Suppose we want a crystal with a bulk modulus of 238.6 GPa, give or take 9.0 GPa, among 14 crystals of space group P6_3/mmc. We calculate the bulk modulus of the candidates one by one with MACE-MPA-0, using MACE 0.3.16.

We begin with what earlier calculations tell us: the mean nearest-neighbour distance of every candidate, shown in the table below.

```
candidate,mean nearest-neighbour distance (Å)
CrMoN2,2.101
NbPt3,2.818
SrLiSn,3.131
LiAuGe,2.703
InCoCu,2.563
KMgBO3,1.737
VCoGe,2.429
Hf4Al3C6,2.158
YScO3,2.118
InPb2N,2.776
Cr2AlSi,2.511
VBeN2,1.945
LiTaO2,2.137
Lu2In3Co,2.902
```

To choose among the candidates, we relied on a trend seen in earlier results for crystals of space group P6_3/mmc: a larger mean nearest-neighbour distance mostly goes with a lower bulk modulus. First we calculate Lu2In3Co, which gives 76.5 GPa. We need to bring the value up, so the next crystal should have a smaller mean nearest-neighbour distance. We pick Hf4Al3C6 (2.158 Å) and get 236.2 GPa. This is the crystal we were looking for, so the search ends here after two runs.